### Search for the biaxial strain in the (0001) plane that gives ThGa2 (P6/mmm) the wanted minimum optical phonon frequency

Here the question is at what biaxial strain in the (0001) plane the minimum optical phonon frequency of ThGa2 (P6/mmm) comes to 36.41 cm⁻¹ within 0.50 cm⁻¹, and it is answered by PBEsol calculations run in the unnamed code. Only the settings -1.5, -0.75, 0, +0.75 and +1.5 % were accessible in the calculations.

The search begins at 0 %, where the result is 39.32 cm⁻¹. This is above the target, and since a single run does not show which direction to take, a second run follows at -0.75 %, giving 36.73 cm⁻¹. The result meets the target of 36.41 cm⁻¹ within the tolerance, which ends the search.